## Finding the pressure that gives AlIn5P6 (P-4m2) a set volume per atom

Using GFN1-xTB in tblite 0.8.0, we searched for the pressure giving a volume per atom of 25.631 Å³ for AlIn5P6 (P-4m2), to within 0.090 Å³. The search was limited to the settings for which runs were possible, namely 0, 1.5, 3 and 6 GPa.

Starting at 1.5 GPa, we obtained 25.067 Å³. 0 GPa came next and gave 25.589 Å³. It was chosen because the value had been too low and pressure lowers the volume per atom. It was within the tolerance, so the search stopped there.